Problem: at which biaxial strain in the (0001) plane does the in-plane stress of SrPbF4 (R-3m) reach -1.0 GPa, within 0.2 GPa? Calculations with MACE-MPA-0 in MACE 0.3.16 answer this. Runs can be done only at -2, -1, +1 and +2 %.

The first run, at +1 %, gives 1.0 GPa.

The value so far is too high. Since more stretching needs more tensile stress, the next setting is -1 %, which gives -1.0 GPa. This is within the tolerance, so the search ends here.